### Finding the biaxial strain in the (010) plane that gives Sr3ZrSn2O9 (Cmmm) the in-plane stress I want

To find the biaxial strain in the (010) plane at which Sr3ZrSn2O9 (Cmmm) has an in-plane stress of 5.8 GPa (within 0.6 GPa), I ran a series of PBEsol calculations with VASP 6.6.1. The calculations can only be done at -2, -1, +1 and +2 %, not at values in between.

The search begins at -2 %, which gives -6.7 GPa.

Because more stretching needs more tensile stress, a result that is too low points toward -1 %. Running that setting gives -3.2 GPa.

From a straight line through the last two runs, the target should be met at around +1.6 %. The closest setting is +2 %, and it gives 5.6 GPa.

The result is within the tolerance, which ends the search after three runs.